# Finding the pressure that gives Li2NbBiO6 (R-3) a chosen volume per atom

For Li2NbBiO6 (R-3), we look for the pressure that gives a volume per atom of 11.200 Å³, to within 0.030 Å³. Each run is a PET-OMat-S calculation in UPET. The choice is restricted to 0, 2, 4, 6 and 8 GPa, since these are the only settings at which a run can be made.

At 8 GPa, the starting point, the result is 11.049 Å³. So far the value is too low. Physics gives a clear hint here: pressure lowers the volume per atom. Following that hint, we move to 6 GPa and obtain 11.194 Å³. That is close enough to the target of 11.200 Å³, so we stop.